At what biaxial strain in the (0001) plane does the mean nearest-neighbour distance of NbWSe3S (P3m1) come to 2.5046 Å, within 0.0009 Å? Calculations with PBE+D3(BJ) in VASP will settle this. It is worth stating the constraint explicitly: the only settings available for runs are -3, -2, -1 and 0 %.

Starting at 0 %, we find 2.5224 Å. The value so far is too high. Since stretching a crystal usually moves its atoms apart, the next setting should lie on the side this indicates, and so we take -2 %, which gives 2.5101 Å. A straight line through the last two runs reaches the target at about -2.9 %. The nearest available setting is -3 %, and it gives 2.5048 Å. That lies within the tolerance of the target, so the search ends here.